At which biaxial strain in the (100) plane does the volume per atom of Ba2HfS4 (I4/mmm) come to 28.452 Å³, within 0.070 Å³? Calculations with PBE, run in VASP, are used to settle this. Runs are possible only at the following settings: -1.5, -0.75, 0, +0.75 and +1.5 %.

The first run, at -0.75 %, gives 27.609 Å³.

The latest result is too low. The next setting is taken from the side indicated by the fact that stretching a crystal usually gives it more volume, so the search proceeds to 0 %, where the value is 27.930 Å³.

The linear estimate from the last two runs is about +1.22 %. Taking the nearest available setting, +1.5 %, the calculation gives 28.588 Å³.

The target lies between the results at 0 % and +1.5 %, so the next run is at +0.75 %, between the two. It gives 28.256 Å³.

Between +0.75 % and +1.5 %, two neighbouring settings, the result crosses the target of 28.452 Å³, although neither run lands within the tolerance. The workflow reports +1.5 % as the closest, with 28.588 Å³, and notes that interpolating linearly between the two results gives about +1.19 %.